# Step by step: setting the density of Au (fcc) with the pressure

Here we search for the pressure that gives Au (fcc) a density of 20.16 g/cm³, to within 0.08 g/cm³. The calculations are done with PET-OMAD-S, using UPET 0.3.1. Before we look for an answer, keep in mind that calculations can only be run at a fixed set of settings, namely 0, 4, 8, 12 and 16 GPa.

The first run, at 0 GPa, gives 19.31 g/cm³.
At this point the result is too low. Here a basic fact helps us: pressure raises the density. Following it, we choose 8 GPa for the next run and obtain 20.18 g/cm³.
This is within the tolerance, so we stop. In total the search needed two runs.
An interpolation between the runs places exactly 20.16 g/cm³ at roughly 7.82 GPa.